Among 15 crystals of space group P3m1, we look for one with a volume per atom of 13.514 Å³, within 0.600 Å³. The volume per atom is calculated with PBEsol using GPAW, for one candidate after another. Each candidate's mean atomic mass is known in advance. The values are as follows.

| candidate | mean atomic mass (u) |
|---|---|
| TaNbSi | 100.6 |
| TiCoNiSi6 | 37.1 |
| ZrAl2W3C2 | 90.1 |
| CdHgO2 | 86.2 |
| BeCd2Te2Se | 94.7 |
| AlGa3SbAs3 | 72.8 |
| MgZnGa2Ge2 | 62.4 |
| CdSiBi2 | 139.6 |
| AlCuAg | 66.1 |
| CdHg3S4 | 105.3 |
| MoSi4C5 | 26.8 |
| Ga2InBiAs2 | 102.2 |
| TaSnPbC | 129.7 |
| La5AlO9 | 57.7 |
| AlInP2 | 50.9 |

Among crystals of space group P3m1, earlier results show a general pattern: where the mean atomic mass is higher, the volume per atom is mostly larger as well. This helps guide the search. The first candidate is AlCuAg, with a volume per atom of 14.606 Å³. Too high. MgZnGa2Ge2, with a lower mean atomic mass of 62.4 u, comes next. It yields 18.555 Å³. With MgZnGa2Ge2, the value moved away from the target rather than towards it. The mean atomic mass alone does not decide the outcome, so the search goes on. Since the result is too high, the next candidate has a lower mean atomic mass. This is MoSi4C5, at 26.8 u, and it gives 10.851 Å³. A straight line through the last two results puts the target at a mean atomic mass of about 39.1 u. Of the remaining candidates, TiCoNiSi6 comes nearest, with 37.1 u, and gives 13.930 Å³. This matches the target within the tolerance, so this crystal is the one we were looking for.